What biaxial strain in the (0001) plane brings the mean nearest-neighbour distance of PtRu4 (P-3m1) to 2.6428 Å? We accept anything within 0.0010 Å and find it with PBE calculations in VASP 6.6.1. Keep in mind that runs are possible only at -3, -2, -1 and 0 %, and at no other setting.

Starting at 0 %, we get 2.6541 Å. Here the physics tells us where to go: stretching a crystal usually moves its atoms apart. Our value is too high, so we step to -1 % and get 2.6483 Å. A straight line through the two most recent points crosses the target at about -1.9 %. Running at the nearest setting, -2 %, gives 2.6427 Å. Close enough, so no further runs are needed.